### Screening crystals of space group Pm-3m that contain nitrogen for a given maximum zone-centre phonon frequency without LO shift

Which of 10 crystals of space group Pm-3m that contain nitrogen has a maximum zone-centre phonon frequency without LO shift of 500 cm⁻¹, within 10 cm⁻¹? The maximum zone-centre phonon frequency without LO shift is calculated with MACE-MPA-0 in MACE, one candidate at a time.

The table below gives the bulk modulus of every candidate. These values come from earlier calculations.

| candidate | bulk modulus (GPa) |
|---|---|
| Sc3GaN | 114.81 |
| Nb3AlN4 | 315.07 |
| TiIn3N4 | 172.51 |
| Sc3InN4 | 190.09 |
| ScSn3N4 | 111.94 |
| Sr3PN | 40.29 |
| HfCr3N4 | 222.74 |
| Ca3PN | 69.21 |
| YSc3N | 63.12 |
| Ba3PN | 37.14 |

The choice follows a trend seen in earlier results for crystals of space group Pm-3m that contain nitrogen. Those with a higher bulk modulus mostly have a higher maximum zone-centre phonon frequency without LO shift.

TiIn3N4 is calculated first. It gives 453 cm⁻¹. Too low. The next candidate should have a higher bulk modulus. Sc3InN4, at 190.09 GPa, gives 492 cm⁻¹. This meets the target of 500 cm⁻¹, so the search ends here.